### Which of the selenium vacancies has the wanted defect formation energy?

Our goal is a defect formation energy of 1.50 eV, within 0.08 eV, among 12 selenium vacancies. We compute the defect formation energy of one candidate after another with PBE+D3(BJ) in VASP.

We already know the maximum shift of a host atom of each candidate from previous calculations. The values are as follows.

\begin{tabular}{lrrr}
\hline
candidate & crystal structure & defect & max. shift of a host atom (Å) \\
\hline
ZrSeS & P-6m2 & Se vacancy, cell of 23 atoms & 0.528 \\
Pt3TeSe5 & P3m1 & Se vacancy (site 4 of 5), cell of 35 atoms & 0.235 \\
TaWSe3S & P3m1 & Se vacancy (site 1 of 3), cell of 23 atoms & 0.130 \\
NbW3Se8 & Pmm2 & Se vacancy (site 4 of 4), cell of 23 atoms & 0.149 \\
PtSnSe2S2 & P3m1 & Se vacancy (next to 3 Sn), cell of 23 atoms & 1.306 \\
Ga4Se3S & P3m1 & Se vacancy (site 3 of 3), −2.4\% biaxial strain in the (0001) plane, cell of 31 atoms & 0.246 \\
GeSnSe3S & P3m1 & Se vacancy (site 3 of 3), cell of 23 atoms & 0.143 \\
TaWSeS3 & P3m1 & Se vacancy, cell of 23 atoms & 0.072 \\
TaWSe4 & P-6m2 & Se vacancy (next to 3 Ta), cell of 23 atoms & 0.143 \\
Hf4TeSe6S & Pm & Se vacancy (site 2 of 6), cell of 23 atoms & 0.103 \\
Mo2TeSe3 & P3m1 & Se vacancy (site 3 of 3), −1.5\% biaxial strain in the (0001) plane, cell of 23 atoms & 0.080 \\
HfSnSe3S & P3m1 & Se vacancy (site 2 of 3), cell of 23 atoms & 0.615 \\
\hline
\end{tabular}

Earlier results for selenium vacancies show that those with a larger maximum shift of a host atom mostly have a lower defect formation energy. We use this to guide the choice. For the Se vacancy in TaWSe4, our first candidate, the defect formation energy is 2.93 eV. We need a lower value, so we choose the Se vacancy in HfSnSe3S, with a larger maximum shift of a host atom of 0.615 Å. Its result is 1.46 eV. The result lies within the tolerance of the target, which makes this the crystal we seek.